Searching crystals that contain zinc for a given formation energy

This search looks for a crystal with a formation energy of -2.130 eV/atom, within 0.080 eV/atom, among 16 crystals that contain zinc. The formation energy is calculated with MACE-MPA-0 in MACE, one candidate at a time.

The following table lists the mean nearest-neighbour distance of each candidate. These values come from earlier calculations.

| candidate | mean nearest-neighbour distance (Å) |
|---|---|
| Zn3Pb3SeS5 (P3m1) | 2.527 |
| TiZn (R-3m) | 2.814 |
| ZnGeN2 (Pna2_1) | 1.924 |
| ZnCuPb2O4 (P4/mmm) | 2.052 |
| Mg4Zn3HgTe6Se2 (Cm) | 2.653 |
| Mg3ZnO4 (P4/mmm) | 2.128 |
| Zn8AgAu7 (Pm-3m) | 2.754 |
| ZnCu2SiSe2S2 (C2) | 2.274 |
| Cs2Zn3N2O (P6/mmm) | 2.445 |
| CaZn2 (P6/mmm) | 2.803 |
| ZnSiCS (P3m1) | 2.058 |
| ZnSiO3 (Pnma) | 1.851 |
| YZn (CsCl type) | 3.097 |
| Zn3AlInO6 (R3m) | 1.978 |
| Mg3Zn5O8 (P3m1) | 1.996 |
| Zn3In (Pmm2) | 2.752 |

Earlier results cover crystals that contain zinc. They show that a larger mean nearest-neighbour distance mostly comes with a higher formation energy. The workflow uses this to pick candidates. The first calculation is for Mg4Zn3HgTe6Se2. The formation energy is -0.699 eV/atom. The target is lower than this result. The next choice is Mg3Zn5O8, whose mean nearest-neighbour distance is smaller, at 1.996 Å. It gives -2.019 eV/atom. The linear estimate through the last two points is a mean nearest-neighbour distance of about 1.941 Å. No remaining candidate matches it exactly. ZnGeN2 is nearest, at 1.924 Å, and gives -0.252 eV/atom. For ZnGeN2, the value went the wrong way. The mean nearest-neighbour distance alone does not determine the result. The search goes on. Since the value is too high, the next crystal needs a smaller mean nearest-neighbour distance. ZnSiO3 has a mean nearest-neighbour distance of 1.851 Å. Its calculated value is -2.141 eV/atom. The sought crystal has been found. No further candidates are checked.